Calculations with PBEsol, carried out in VASP for one candidate after another, are used to find which of 11 crystals of three elements has a bulk modulus of 53.27 GPa within 10.00 GPa.

As a starting point, the mean nearest-neighbour distance of each candidate is taken from earlier calculations and shown in the table.

| candidate | mean nearest-neighbour distance (Å) |
|---|---|
| HfNb2N3 (I4/mmm) | 2.172 |
| RbKBr2 (P4/mmm) | 3.358 |
| MnFe2Si (Heusler) | 2.391 |
| AlBO3 (R-3c) | 1.492 |
| Ca2BiI (P3m1) | 3.114 |
| ScAlSb2 (P4/mmm) | 2.858 |
| Sc3GaN4 (I4/mmm) | 2.197 |
| CsNaF2 (P4/mmm) | 2.770 |
| Ca4TeSe3 (Pm-3m) | 2.998 |
| ZnCd3Te4 (P-43m) | 2.708 |
| Ag3Pd3Sn2 (Pmm2) | 2.839 |

For crystals of three elements, earlier results link a larger mean nearest-neighbour distance to a lower bulk modulus in most cases. The choice of the next candidate follows this rule. A first calculation, for MnFe2Si, yields a bulk modulus of 265.11 GPa. Above the target as it is, this result calls for a crystal with a larger mean nearest-neighbour distance. The choice falls on RbKBr2, with 3.358 Å, which gives 14.64 GPa. The linear estimate from the last two results is a mean nearest-neighbour distance of about 3.209 Å. Closest to this among those left is Ca2BiI at 3.114 Å, giving 25.87 GPa. A linear estimate from the two latest results places the target near a mean nearest-neighbour distance of 2.519 Å. Among the remaining candidates, ZnCd3Te4 (2.708 Å) is closest, and its result is 43.68 GPa. Here the target of 53.27 GPa is met, and the crystal in question has been found after four runs.